The goal is a mean nearest-neighbour distance of 1.8947 Å for Si7SnC8 (R3m), within 0.0006 Å. We look for the biaxial strain in the (0001) plane that gives it. The runs use r2SCAN in VASP 6.6.1. There are runs at -1, 0, +1 and +2 %. Those are the only settings we can use.

Start with 0 %. The value comes out at 1.8931 Å. Right now we are too low. From physics, stretching a crystal usually moves its atoms apart. So the next run should use +1 %. That run gives 1.8961 Å. So no available setting meets the target of 1.8947 Å. The neighbours 0 % and +1 % bracket it. Both results miss the tolerance. The nearer one is +1 %, giving 1.8961 Å. A linear estimate puts the target at about +0.5 %.